**Determining the biaxial strain in its plane needed for a given ionisation energy of HfIN (single layer)**

This section shows how the biaxial strain in its plane needed for an ionisation energy of 5.54 eV in HfIN (single layer) can be found by calculation. We accept a deviation of 0.03 eV and use optB88-vdW in VASP 6.6.1. The calculations can be carried out only at the following settings: -2, -1, 0, +1 and +2 %.

To begin with, we try 0 %, and the result is 5.28 eV. The value is below the target, but one run alone does not show which way to move. A second run at −2 % yields 5.00 eV.

A linear estimate from the last two runs places the target near +1.9 %. The closest setting we can use is +2 %, and there the result is 5.54 eV. Since this value is close enough to the target of 5.54 eV, the search is complete. It took three runs.

All of the calculations described above are gathered below, listed in the order in which they were made.

| strain (%) | ionisation energy (eV) |
|---|---|
| 0 | 5.28 |
| −2 | 5.00 |
| 2 | 5.54 |